Calculations with TPSS in Quantum ESPRESSO are used to find, among 10 crystals with the wurtzite structure, one whose band gap equals 1.5 eV within 0.2 eV. One candidate is calculated at a time. The geometries used here were obtained from an earlier relaxation with PBEsol. The following table gives the known mean atomic mass for all candidates.

| candidate | mean atomic mass (u) |
|---|---|
| AlN | 20.5 |
| BN | 12.4 |
| CuBr | 71.7 |
| BeO | 12.5 |
| ZnS | 48.7 |
| MgS | 28.2 |
| BeS | 20.5 |
| SiC | 20.0 |
| CuCl | 49.5 |
| HfN | 96.2 |

The choice of candidate is guided by earlier results for crystals with the wurtzite structure: where the mean atomic mass is higher, the band gap is mostly smaller.

Calculated first, HfN has a band gap of 0.0 eV.

Since the result is below target, CuBr is chosen for its lower mean atomic mass of 71.7 u. It gives 0.8 eV.

A linear estimate from the last two results places the target near a mean atomic mass of 50.3 u. The closest remaining candidate is CuCl, at 49.5 u, which yields 0.9 eV.

Too low, so the search moves to a lower mean atomic mass. ZnS, with 48.7 u, gives 2.5 eV.

The search closes here without a result. According to the results collected and the rule used to guide the search, a crystal meeting the aim would have a mean atomic mass from 48.7 u to 49.5 u, and no untried candidate lies in this range. The closest approach, 0.9 eV, belongs to CuCl.